## TaSi2 (P6_222): density as controlled by share of Ta replaced by Nb

Target: a density of 6.57 g/cm³ ± 0.20 g/cm³ for TaSi2 (P6_222). The setting varied is share of Ta replaced by Nb, and each run is a PBE calculation in GPAW 26.7.0. The available settings are limited to 0, 33.3, 66.7 and 100 %.

The search begins at 100 %, which yields 5.60 g/cm³. An undershoot at the very first run, which used the outermost setting, leaves a single direction open. Moving one step in that direction, to 66.7 %, gives 6.71 g/cm³. This meets the target within the tolerance, and the search finished after two runs.